Searching sheets that contain tellurium for a target electron affinity

The search covers 9 sheets that contain tellurium. The goal is an electron affinity of 3.7 eV, within 0.1 eV. One by one, candidates get an LDA calculation in VASP 6.6.1. A separate method, PBE+D3(BJ), was used earlier to relax the crystal structures.

For each candidate, the band gap comes from earlier calculations. They are listed here.

```
candidate,form,band gap (eV)
Bi4TeSe5,2 layers,0.41
As2Te3,3 layers,0.50
Bi2Te2S,single layer,0.88
GaInTeSe,single layer,1.18
HfTeS,single layer,0.00
Bi4Te5Se,single layer,0.83
Hf3TeS5,single layer,0.69
WTeSe,single layer,1.38
Bi2TeSe2,"parallel, Se over Se",0.80
```

The choice follows a trend seen in earlier results for sheets that contain tellurium. In these crystals, the electron affinity mostly falls as the band gap rises. A larger band gap usually means a smaller electron affinity.

1. The search begins with HfTeS. The calculation gives 5.5 eV.
2. To bring the value down, we need a larger band gap. WTeSe has 1.38 eV and gives 3.7 eV.

That matches the target of 3.7 eV. The search ends here, after two runs.